At which biaxial strain in its plane does the minimum direct gap of ZrSn2S6 (single layer) reach 1.330 eV, within 0.004 eV? Calculations with PBE in Quantum ESPRESSO 7.5 answer this. The available runs use -1, -0.5, 0, +0.5 and +1 %, and nothing lies in between.

The first run, at +1 %, gives 1.237 eV. The search starts at the end of the available range, but the value there is too low. As a result, every remaining candidate lies on one side, and +0.5 % comes next. It yields 1.266 eV.

A straight line through the last two runs reaches the target at about -0.60 %. The nearest available setting is -0.5 %, and it gives 1.318 eV. The direction is right, the step too small. At -1 %, further along, we obtain 1.339 eV. Neither -1 % nor -0.5 % reaches the target within the tolerance, although their results lie on either side of 1.330 eV, and no setting exists between them. The search therefore reports -1 %, the closer of the two, with 1.339 eV. Connecting the two results by a straight line gives about -0.79 % for the target.